ScSbTeSe2 (R3m): adjusting share of Sb replaced by As to reach a given density

Target: a density of 5.72 g/cm³ for ScSbTeSe2 (R3m), to within 0.01 g/cm³, by varying the share of Sb replaced by As. Calculations were done with LDA in CP2K. The settings open to us are limited to 0, 25, 50, 75 and 100 %.

The run at 25 % comes out at 5.81 g/cm³. That is too high, and one run does not show which way to go, so we tried 0 % next, which gives 5.84 g/cm³. The last two points, joined by a straight line, meet the target at about 100 %. We used 100 %, the nearest setting, which gives 5.72 g/cm³. That is within the tolerance of the target, so the search stops here.